**Candidates among films that contain zinc for a chosen band gap**

The search covers 16 films that contain zinc, and ends when a candidate with a band gap of 1.78 eV, within 0.09 eV, is found. Each PBEsol calculation is done in Quantum ESPRESSO 7.5.

Earlier calculations give the following mean nearest-neighbour distance for the candidates:

| candidate | crystal structure | film | mean nearest-neighbour distance (Å) |
|---|---|---|---|
| Sr2ZnWO6(010) | P2_1/c | 11.2 Å | 1.99 |
| ZnSiN2(100) | Pna2_1 | 10.5 Å | 1.76 |
| MgZnCdO3(100) | Imm2 | 6.7 Å | 1.95 |
| ZnRu2Ge(110) | P4/mmm | 8.4 Å | 2.53 |
| TiZn3(111) | Cu3Au type | 4.5 Å | 2.56 |
| Ta2ZnO6(001) | P4_2/mnm | 9.2 Å | 1.87 |
| Mg3ZnO4(010) | C2/m | 6.0 Å | 1.99 |
| MgZn3O4(010) | Cm | 6.5 Å | 1.90 |
| ZnS(110) | zinc blende | 15.1 Å | 2.29 |
| Zn2SeS(10-10) | P6_3mc | 13.4 Å | 2.31 |
| Mg3Zn2O5(100) | C2/m | 12.9 Å | 2.01 |
| Zn3Se2S(100) | Cmc2_1 | 17.6 Å | 2.35 |
| Mg2ZnCdO4(110) | P4mm | 6.6 Å | 2.10 |
| Zn5Te3Se2(11-20) | R3m | 8.4 Å | 2.49 |
| Zn6Te5Se(100) | C2 | 19.1 Å | 2.54 |
| MgZnO2(010) | Cm | 4.9 Å | 1.90 |

Earlier results for films that contain zinc show that those with a larger mean nearest-neighbour distance mostly have a smaller band gap, which guides the choice of candidate.

The first candidate is ZnRu2Ge(110), with a band gap of 0.00 eV. The value is below the target. The next candidate has a smaller mean nearest-neighbour distance: MgZnCdO3(100), at 1.95 Å, which gives 1.10 eV. This is too low, so a crystal with a smaller mean nearest-neighbour distance is tried next: ZnSiN2(100), whose mean nearest-neighbour distance is 1.76 Å. It gives 2.07 eV. The last two results, joined by a straight line, reach the target at a mean nearest-neighbour distance of approximately 1.82 Å. The next candidate is therefore Ta2ZnO6(001) (1.87 Å), giving 2.89 eV. Against expectation, the value for Ta2ZnO6(001) is further from the target, so the mean nearest-neighbour distance is only part of the picture. As the result is too high, the search moves to a larger mean nearest-neighbour distance, choosing MgZn3O4(010) (1.90 Å). This gives 1.82 eV. With this result the crystal sought has been found, and the search ends.